Matching a wanted maximum zone-centre phonon frequency without LO shift across crystals with the rock-salt structure

The task is to find, among 10 crystals with the rock-salt structure, a crystal whose maximum zone-centre phonon frequency without LO shift is 174.66 cm⁻¹ within 8.00 cm⁻¹. Each candidate is calculated in turn with PET-MAD-S 1.6, using UPET 0.3.1.

The mean atomic mass of each candidate is already known and is listed below.

```
candidate  mean atomic mass (u)
PbS                         120
ScS                          39
RbF                          52
ScSe                         62
NaF                          21
CsF                          76
AgI                         117
KF                           29
YS                           60
LuBi                        192
```

Earlier results hold a useful trend for crystals with the rock-salt structure. Their maximum zone-centre phonon frequencies without LO shift mostly fall as their mean atomic masses rise, so a higher mean atomic mass points to a lower maximum zone-centre phonon frequency without LO shift, and this guides the choice.

The calculation for AgI, the first candidate, gives 49.65 cm⁻¹. This is too low, so the next candidate has a lower mean atomic mass: ScS, at 39 u. It gives 323.98 cm⁻¹. A straight line through the last two points reaches the target at a mean atomic mass near 81 u. Closest among the rest is CsF, with 76 u, giving 127.67 cm⁻¹. A straight line through the last two results puts the target at a mean atomic mass of about 67 u. Of the remaining candidates, ScSe comes nearest, at 62 u, and gives 249.40 cm⁻¹. The search ends without a match. From the results so far and the rule that guided the search, the wanted crystal should have a mean atomic mass between 62 u and 76 u. None of the untried candidates falls in that range. The closest result is that of CsF, with 127.67 cm⁻¹.